The maximum zone-centre phonon frequency without LO shift of crystals of space group Pm that contain oxygen: a screening study

We search 8 crystals of space group Pm that contain oxygen for a crystal whose maximum zone-centre phonon frequency without LO shift is 881 cm⁻¹ to within 7 cm⁻¹. Each candidate is calculated separately with PET-OMAD-S+D3(BJ), using UPET.

The following table collects the volume per atom of the candidates, as obtained in earlier calculations.

| candidate | volume per atom (Å³) |
|---|---|
| CrWO6 | 14.485 |
| Ta3VO10 | 13.013 |
| WSnO5 | 13.294 |
| CrMoO6 | 14.156 |
| CrTeO6 | 14.443 |
| Ta3SbO10 | 13.666 |
| Si2GePbO8 | 9.537 |
| HfSi2GeO8 | 9.220 |

We can use a trend from earlier results for crystals of space group Pm that contain oxygen: those with a larger volume per atom mostly show a higher maximum zone-centre phonon frequency without LO shift. The first candidate is Ta3SbO10, and its maximum zone-centre phonon frequency without LO shift comes out as 902 cm⁻¹. The value is too high. Ta3VO10, whose volume per atom is smaller at 13.013 Å³, comes next and gives 947 cm⁻¹. With Ta3VO10, the result moved the wrong way. The rule of thumb is only a rough guide, and the volume per atom is not all that matters. We carry on. Because the last result is too high, the next choice is Si2GePbO8, a crystal with a smaller volume per atom (9.537 Å³). It gives 880 cm⁻¹. The result is within the tolerance, so this is the crystal we were looking for.